Selecting from crystals of two elements by maximum zone-centre phonon frequency without LO shift

This search looks through 10 crystals of two elements for a maximum zone-centre phonon frequency without LO shift of 175 cm⁻¹, within 7 cm⁻¹. I ran PW91 calculations in Quantum ESPRESSO for one candidate after another.

The mean nearest-neighbour distance of each candidate is known from earlier calculations and is listed below.

```
candidate    structure  mean nearest-neighbour distance (Å)
SrTl         CsCl type                               3.5475
TiIn            P4/mmm                               2.9993
ScN          rock salt                               2.2547
ScRu         CsCl type                               2.7786
LiAg         CsCl type                               2.7471
CaCd         CsCl type                               3.3200
ZnO          rock salt                               2.1621
CdAg         CsCl type                               2.9270
ScAg         CsCl type                               2.9710
HfC        zinc blende                               2.1909
```

I guide the choice by a trend seen in earlier results for crystals of two elements: those with a larger mean nearest-neighbour distance mostly have a lower maximum zone-centre phonon frequency without LO shift. I began with SrTl, whose maximum zone-centre phonon frequency without LO shift I calculated as 86 cm⁻¹. Since the value falls short of the target, I took CaCd, whose mean nearest-neighbour distance is smaller at 3.3200 Å. The result was 164 cm⁻¹. The result is below the target. Next came TiIn, with a smaller mean nearest-neighbour distance of 2.9993 Å, which gave 227 cm⁻¹. I stopped after three runs without finding the crystal. Given the search rule and my results, its mean nearest-neighbour distance should lie between 2.9993 Å and 3.3200 Å, and every untried candidate falls outside that range. The best I reached was 164 cm⁻¹ for CaCd.